### Finding among crystals that contain carbon a crystal with a given maximum atomic spin moment

Which of 10 crystals that contain carbon has a maximum atomic spin moment of 1.05 μB, within 0.07 μB? The maximum atomic spin moment is calculated for one candidate at a time with r2SCAN+rVV10 in VASP. The crystal structures used here were relaxed beforehand with PBEsol.

Previous calculations have determined the density of states near the Fermi level of each candidate. These values are collected in the table below.

| candidate | DOS within 0.2 eV of the Fermi level (states/eV per atom) |
|---|---|
| SrMnCO2 (P4/mmm) | 0.16 |
| VGeSnC (P3m1) | 0.57 |
| GdC2 (I4/mmm) | 0.26 |
| SrCoCO2 (P4/mmm) | 0.46 |
| Ti2CrCN2 (P-3m1) | 0.25 |
| Sc3FeC4 (Immm) | 0.34 |
| TiRuCN (P4/mmm) | 0.74 |
| CrMoC2 (R-3m) | 0.41 |
| Cr4C3N (Pm-3m) | 0.34 |
| SrFeCO2 (P4/mmm) | 0.24 |

Earlier results for crystals that contain carbon show that those with a higher density of states near the Fermi level mostly have a smaller maximum atomic spin moment. The next candidate is chosen with this in mind. The search begins with Cr4C3N, which gives 2.30 μB. The result is above the target. The search therefore moves to a crystal with a higher density of states near the Fermi level, SrCoCO2 (0.46 states/eV per atom), which gives 1.02 μB. This crystal is the one that was looked for, so the search ends here.